### Finding a crystal with the required maximum zone-centre phonon frequency without LO shift among crystals with the zinc-blende structure

Find which of 12 crystals with the zinc-blende structure has a maximum zone-centre phonon frequency without LO shift within 20.00 cm⁻¹ of 226.94 cm⁻¹. Each candidate is calculated in turn, using PBE in VASP.

Known values of mean atomic mass for the candidates:

| candidate | mean atomic mass (u) |
|---|---|
| WC | 97.93 |
| BeTe | 68.31 |
| BP | 20.89 |
| CuCl | 49.50 |
| CdTe | 120.00 |
| ScP | 37.97 |
| BeS | 20.54 |
| CdS | 72.23 |
| BeO | 12.51 |
| CdO | 64.20 |
| ScAs | 59.94 |
| CdSe | 95.69 |

For crystals with the zinc-blende structure, earlier results show the maximum zone-centre phonon frequency without LO shift is mostly lower where the mean atomic mass is higher. That points the way.

The calculation for CdO, taken first, gives 315.09 cm⁻¹.

Above target, so the next candidate has a higher mean atomic mass. This is CdS, at 72.23 u, giving 217.84 cm⁻¹.

This crystal therefore meets the requirement, which ends the search.